Among 9 crystals that contain oxygen, we look for one with a minimum direct gap of 3.062 eV, within 0.060 eV. The minimum direct gap is calculated with sX-LDA using VASP 6.6.1, for one candidate after another. These calculations start from structures that had been relaxed with r2SCAN, not with the method used for the values themselves.

Each candidate's mean atomic mass is known in advance. The values are as follows.

| candidate | structure | mean atomic mass (u) |
|---|---|---|
| TiSiO4 | I-4m2 | 23.3 |
| Hf2InCuO6 | R3 | 63.1 |
| SiPb6O8 | F-43m | 93.3 |
| InCuSi2O6 | R3 | 33.1 |
| VGa3O7 | R3m | 33.8 |
| Rb2O | antifluorite | 62.3 |
| SrCu2O2 | I4_1/amd | 49.3 |
| ZnSiO3 | R3m | 28.3 |
| Si2GeSnO8 | Cmmm | 31.3 |

Since earlier results for crystals that contain oxygen show that a higher mean atomic mass mostly goes with a smaller minimum direct gap, we can use the mean atomic mass to guide the choice.

We begin with VGa3O7. Its minimum direct gap comes out as 4.994 eV.

This is above the target. A higher mean atomic mass should help. SiPb6O8 has a mean atomic mass of 93.3 u, and its result is 3.048 eV.

Since the result lies within the tolerance of the target, this is the crystal we were searching for.